**Crystals that contain oxygen: selection of a crystal with a given minimum direct gap**

For 12 crystals that contain oxygen, the task is to find one whose minimum direct gap equals 1.32 eV within 0.20 eV, by calculating the minimum direct gap of single candidates in GPAW 26.7.0 with PBEsol+D3. The crystal structures used here had previously been relaxed with r2SCAN.

For guidance, the mean atomic mass of every candidate, known in advance, is tabulated below.

| candidate | structure | mean atomic mass (u) |
|---|---|---|
| GeO2 | P3_121 | 35 |
| RbAgO | I4/mmm | 70 |
| CaZn5O6 | P3m1 | 39 |
| Na2HgO2 | I4/mmm | 56 |
| Li2SiO3 | Cmc2_1 | 15 |
| Al2SiO5 | Cmcm | 20 |
| SiO2 | C222_1 | 20 |
| La2O3 | Ia-3 | 65 |
| Sr2MgPb2O7 | P-42_1m | 60 |
| Na2Si2O5 | Ccc2 | 20 |
| Mg3ZnGe2O8 | R-3m | 29 |
| Zn5CdO6 | P3m1 | 45 |

For crystals that contain oxygen, earlier results indicate that the minimum direct gap is mostly smaller where the mean atomic mass is higher. The candidates are chosen on this basis. Starting with Na2HgO2, a value of 1.77 eV was obtained. As the last result is too high, Sr2MgPb2O7, with a higher mean atomic mass (60 u), was calculated next and gave 1.38 eV. The value falls within the tolerance, so the search was stopped at this crystal.